### A screen of crystals that contain titanium by longitudinal speed of sound

Calculations with MACE-MPA-0, run in MACE 0.3.16, are made one candidate at a time to find which of 15 crystals that contain titanium reaches a longitudinal speed of sound of 6.42 km/s, within 0.10 km/s. The table lists the volume per atom of each candidate, taken from earlier calculations.

| candidate | structure | volume per atom (Å³) |
|---|---|---|
| Lu2TiNbO7 | Cm | 15.06 |
| LuScTi2O6 | P-3m1 | 12.07 |
| TiAlN2 | P3m1 | 11.27 |
| Zr3Ti2N5 | C2/m | 11.27 |
| CaTi2PbO6 | Pmm2 | 13.80 |
| Ti2As2O | Cmcm | 24.00 |
| HfTiV2O8 | Pm | 17.95 |
| Ti3Be2Ga | P-3m1 | 13.63 |
| Sc2TiGeO7 | Cm | 13.19 |
| Nd2TiAlO6 | P4/mmm | 11.54 |
| Ti3Co3Si2Pb | P-62m | 14.81 |
| KTi2AlO6 | Amm2 | 16.77 |
| TiCu2 | P6/mmm | 13.58 |
| Ti2GeSnO8 | Immm | 10.93 |
| TiSi3C4 | P3m1 | 11.26 |

For crystals that contain titanium, earlier results suggest that the volume per atom and the longitudinal speed of sound tend to move in opposite directions. Candidates with a larger volume per atom are therefore expected to have a lower longitudinal speed of sound. We start with Ti2GeSnO8, which gives 7.80 km/s. To bring the value down, the search moves to a larger volume per atom. With 13.80 Å³, CaTi2PbO6 is chosen, and it gives 5.03 km/s. Next comes LuScTi2O6, whose volume per atom of 12.07 Å³ is closest to the linear estimate of 12.36 Å³. Its result is 6.71 km/s. A linear estimate from the last two results places the target near a volume per atom of 12.37 Å³. The closest remaining candidate is Sc2TiGeO7 (13.19 Å³), which yields 7.46 km/s. Against expectation, Sc2TiGeO7 gives a value further from the target, so the volume per atom is only part of the picture. The search continues. Since the value is too high, we turn to Ti3Be2Ga, with a larger volume per atom of 13.63 Å³. The result is 6.44 km/s. The search is complete. The 6.44 km/s found for Ti3Be2Ga lies within the tolerance.